Among 10 crystals of space group C2/m, one with a volume per atom of 25.16 Å³, within 0.70 Å³, is sought. Each candidate gets a separate PBE calculation in VASP 6.6.1.

The candidates and their known mean atomic masses:

```json
[
  {"candidate": "AsTe2", "mean atomic mass (u)": 110.04},
  {"candidate": "CuH8", "mean atomic mass (u)": 7.96},
  {"candidate": "Mg3Cd2O5", "mean atomic mass (u)": 37.77},
  {"candidate": "KC", "mean atomic mass (u)": 25.55},
  {"candidate": "Sc2GeTe4", "mean atomic mass (u)": 96.13},
  {"candidate": "Be2CdO3", "mean atomic mass (u)": 29.74},
  {"candidate": "ZrSb4S3", "mean atomic mass (u)": 84.31},
  {"candidate": "TaH4", "mean atomic mass (u)": 37.00},
  {"candidate": "NbSnSe4", "mean atomic mass (u)": 87.92},
  {"candidate": "Ta9Al", "mean atomic mass (u)": 165.55}
]
```

Among crystals of space group C2/m, earlier results link a higher mean atomic mass to a larger volume per atom in most cases. The search uses this.

Candidate one is Sc2GeTe4, at 30.29 Å³. This is too high, so the next candidate has a lower mean atomic mass: NbSnSe4, at 87.92 u. It gives 28.20 Å³. Too high, so the search moves to a lower mean atomic mass and takes Mg3Cd2O5 (37.77 u), which yields 11.48 Å³. Linear estimate: a mean atomic mass of about 78.80 u. Nearest remaining candidate: ZrSb4S3, at 84.31 u, giving 26.33 Å³. The search closes here. From the results and the rule used to pick candidates, the wanted mean atomic mass lies between 37.77 u and 84.31 u, and none of the untried crystals has a value in that range. Closest so far: ZrSb4S3, with 26.33 Å³.